The effective hole mass of CaC2 (P-1) depends on the strain along [001] under uniaxial stress. We look for the setting that gives 1.473 mₑ, within 0.006 mₑ. Each run uses PBEsol in GPAW. We can run the calculation only at -3, -1.5, 0, +1.5 and +3 %.

The search starts at 0 %, with a result of 2.179 mₑ. The value is too high. One run does not show which way to go, so we try +1.5 %. It gives 1.491 mₑ. The direction is right, the step too short. At +3 % the result is 1.476 mₑ. This is close enough. We end the search here.